**Finding the strain along [0001] under uniaxial stress at which NaLiNb2O6 (R3) has a desired volume per atom**

Using VASP 6.6.1 with PBEsol, we searched for the strain along [0001] under uniaxial stress that brought the volume per atom of NaLiNb2O6 (R3) to 11.208 Å³, within a tolerance of 0.007 Å³. Only the settings -2.4, -1.6, -0.8 and 0 % were available for the calculations.

At 0 %, the initial run resulted in 11.339 Å³. Because stretching a crystal usually gives it more volume and the last result was too high, the search proceeded to -0.8 %. This run gave 11.296 Å³. Drawing a straight line through the last two points gave an estimate of about -2.44 %. The nearest available setting was -2.4 %, which gave 11.208 Å³. With this value within the tolerance, the search ended.